The question here is which biaxial strain in the (0001) plane gives GeBiSbTe4 (R3m) a mean nearest-neighbour distance of 3.0127 Å, within 0.0008 Å. We calculate the mean nearest-neighbour distance with rev-vdW-DF2, using VASP. For this question, the available settings are -1.5, -1, -0.5 and 0 %, and we cannot compute any values in between.

We begin with a run at 0 %, which gives 3.0234 Å. The current value is too high, and stretching a crystal usually moves its atoms apart. The next setting is therefore −1 %. It returns 3.0123 Å. The result falls within the tolerance, so no further run is needed. An interpolation between the runs gives about −0.964 % as the setting for exactly 3.0127 Å.